The target is a surface energy of 0.439 J/m², with a tolerance of 0.060 J/m², among 13 films that contain indium. Each candidate is calculated in turn with PBEsol in Quantum ESPRESSO 7.5. From earlier calculations, the candidates have the following values of the mean nearest-neighbour distance.

```json
[
  {"candidate": "Mg4InSb(11-20)", "crystal structure": "R-3m", "film": "4.8 Å", "mean nearest-neighbour distance (Å)": 2.817},
  {"candidate": "AlIn2SbP2(010)", "crystal structure": "Imm2", "film": "4.2 Å", "mean nearest-neighbour distance (Å)": 2.465},
  {"candidate": "GaInSe2(110)", "crystal structure": "P4/mmm", "film": "11.3 Å", "mean nearest-neighbour distance (Å)": 2.748},
  {"candidate": "GaInN2(10-10)", "crystal structure": "R-3m", "film": "3.6 Å", "mean nearest-neighbour distance (Å)": 2.035},
  {"candidate": "Ga2InAs2P(100)", "crystal structure": "I-4m2", "film": "8.1 Å", "mean nearest-neighbour distance (Å)": 2.431},
  {"candidate": "In2O3(0001)", "crystal structure": "R-3c", "film": "14.5 Å", "mean nearest-neighbour distance (Å)": 2.090},
  {"candidate": "Ga3InP4(010)", "crystal structure": "Cm", "film": "5.9 Å", "mean nearest-neighbour distance (Å)": 2.359},
  {"candidate": "ScInO3(11-20)", "crystal structure": "P3m1", "film": "8.4 Å", "mean nearest-neighbour distance (Å)": 2.032},
  {"candidate": "InTe(101)", "crystal structure": "I4/mcm", "film": "5.4 Å", "mean nearest-neighbour distance (Å)": 2.880},
  {"candidate": "InPd(110)", "crystal structure": "CsCl type", "film": "6.9 Å", "mean nearest-neighbour distance (Å)": 2.757},
  {"candidate": "ScAl2In3N6(010)", "crystal structure": "C2/m", "film": "4.7 Å", "mean nearest-neighbour distance (Å)": 2.078},
  {"candidate": "ScInN2(110)", "crystal structure": "P4/mmm", "film": "6.8 Å", "mean nearest-neighbour distance (Å)": 2.224},
  {"candidate": "InN(10-10)", "crystal structure": "wurtzite", "film": "6.1 Å", "mean nearest-neighbour distance (Å)": 2.063}
]
```

Among films that contain indium, a larger mean nearest-neighbour distance has mostly gone with a lower surface energy in earlier results, and the search uses this as a guide.

Starting with InN(10-10), the calculation gives 1.268 J/m². With the result too high, AlIn2SbP2(010) follows, having a larger mean nearest-neighbour distance of 2.465 Å. It gives 0.540 J/m². Since the value is above the target, a candidate with a larger mean nearest-neighbour distance is chosen: GaInSe2(110), at 2.748 Å. Its result is 0.289 J/m². Outcome of the search: no match. From the guiding rule and the results so far, the mean nearest-neighbour distance sought is between 2.465 Å and 2.748 Å. Among the candidates that remain untried, none has a value in this range. Of all the computed crystals, AlIn2SbP2(010) came closest, at 0.540 J/m².